Finding the biaxial strain in the (0001) plane that gives Al4Se3S (P3m1) the volume per atom I want

Which biaxial strain in the (0001) plane brings the volume per atom of Al4Se3S (P3m1) to 22.68 Å³, within 0.04 Å³, can be answered with PBEsol+D3(BJ) calculations in SIESTA 5.4.2, and that is what was done here. We can run the calculation at -0.8, 0, +0.8 and +1.6 % and at no other setting.

The first run, at 0 %, gives 22.97 Å³. Because stretching a crystal usually gives it more volume, a result that is too high points toward -0.8 %. Running that setting gives 22.71 Å³. The run at -0.8 % gives 22.71 Å³, which satisfies the target, and the search ends after two runs.